Target: a mean nearest-neighbour distance of 2.1922 Å for KLaNb2O6 (P4/mmm), within 0.0010 Å. Variable: biaxial strain in the (100) plane. Method: PBE in VASP 6.6.1. For this search, runs are limited to -1, -0.5, 0, +0.5 and +1 %.

At 0 %, the first calculation yields 2.1822 Å. +0.5 % is chosen next because the value so far is too low and stretching a crystal usually moves its atoms apart. It gives 2.1872 Å. The last two runs define a straight line that meets the target at about +1.00 %. At +1 %, the nearest setting available, the result is 2.1922 Å. With this result inside the tolerance of the target, the search is complete.